Finding the biaxial strain in the (001) plane that gives MgZnO2 (I-42d) a wanted minimum direct gap

The aim is to find the biaxial strain in the (001) plane at which MgZnO2 (I-42d) has a minimum direct gap of 2.170 eV, to within 0.006 eV. Runs are made with r2SCAN-L in VASP. Before these calculations, the structures had been relaxed with PBEsol. Only the following settings can be run: -0.75, 0, +0.75 and +1.5 %.

Run 1 is at 0 %. It gives 2.244 eV. This is too high, and one run does not show which way to go, so a second run is made at +1.5 %. It gives 2.168 eV. That is close enough to the target 2.170 eV, and the search ends after two runs.